Here the task is to tune the pressure until the density of KScSn2O6 (Amm2) is 5.363 g/cm³, within 0.030 g/cm³. The runs are done with PBEsol in VASP. You can only run the calculation at the following settings: 0, 4, 8 and 16 GPa.

Starting at 0 GPa, we obtain 5.208 g/cm³. The current value is too low. We know that pressure raises the density. That points to 8 GPa as the next setting, and it gives 5.498 g/cm³.

From a straight line through the last two points, the target should lie near 4.3 GPa. The closest setting we can use is 4 GPa, and there the result is 5.361 g/cm³. That is close enough to the target of 5.363 g/cm³, and we stop after three runs.